## The net spin moment per atom of crystals of space group C2/m that contain phosphorus and a search for a chosen value

This search asks which of 11 crystals of space group C2/m that contain phosphorus reaches a net spin moment per atom of 2.03 μB, within 0.07 μB. We use PBE+U in VASP and calculate one candidate at a time. We begin with what earlier calculations tell us: the volume per atom of every candidate, shown in the table below.

| candidate | volume per atom (Å³) |
|---|---|
| Eu2Zn2P3 | 21.64 |
| Gd2AsP5 | 19.87 |
| Li3CrP2O8 | 9.86 |
| Ca2FeP2O8 | 13.55 |
| Gd3Ni7P4 | 14.43 |
| GdCu10P4 | 13.96 |
| GdAsP2 | 20.34 |
| CsNi2P6O18 | 14.73 |
| Sr2NiP2O8 | 14.78 |
| MnZn3P2O9 | 11.86 |
| Ba2CoP2O8 | 16.61 |

Earlier results for crystals of space group C2/m that contain phosphorus show that those with a larger volume per atom mostly have a larger net spin moment per atom. We used this to guide our choice of candidates.

The first candidate is GdCu10P4, and its net spin moment per atom comes out as 0.48 μB.

The result is below the target. Following the rule of thumb, we turn to a larger volume per atom and try Eu2Zn2P3 (21.64 Å³), which gives 2.00 μB.

That matches the target of 2.03 μB, and so this crystal is the one sought. The search took two runs in total.